Search among antimony-doped crystals for a wanted change in volume per atom

We searched 11 antimony-doped crystals for one with a change in volume per atom of 5.828 %, within 0.200 %, calculating the change in volume per atom of each candidate in turn with PBEsol in VASP.

Earlier calculations had given the distance to the site's neighbours for every candidate. The values were as follows.

```
candidate,crystal structure,defect,mean distance to neighbours (Å)
ZrRuP,P-62m,"Sb-doped, cell of 27 atoms",2.7720
Ga2AsP,R3m,"Sb-doped, cell of 28 atoms",2.5712
SiO2,C2/c,"Sb-doped, cell of 24 atoms",1.9831
Mg2GeSnO6,R3,"Sb-doped, cell of 40 atoms",2.2755
Nb3CN2,P-6m2,"Sb-doped, cell of 24 atoms",2.3790
Si3Ge3N8,C2,"Sb-doped, cell of 28 atoms",2.0872
Si7Ge5N16,P1,"Sb-doped, cell of 28 atoms",2.0637
SiGeO4,P-42_1m,"Sb-doped, cell of 24 atoms",2.0465
Pb2SeS,R-3m,"Sb-doped, +1.5% biaxial strain in the (0001) plane, cell of 28 atoms",2.8484
MgZnCd2S4,P3m1,"Sb-doped, cell of 32 atoms",2.7285
Si2GeC,P3m1,"Sb-doped, cell of 36 atoms",2.4819
```

For antimony-doped crystals, earlier results had shown that the distance to the site's neighbours and the change in volume per atom mostly moved in opposite directions, with a larger distance to the site's neighbours giving a smaller change in volume per atom. We relied on this when choosing.

1. The first candidate was Sb-doped Si2GeC, whose change in volume per atom came out at 1.574 %.
2. Because the last result was too low, Sb-doped SiGeO4, with a smaller distance to the site's neighbours of 2.0465 Å, was calculated next and gave 5.826 %.

With this result close enough to 5.828 %, the search among the crystals was complete.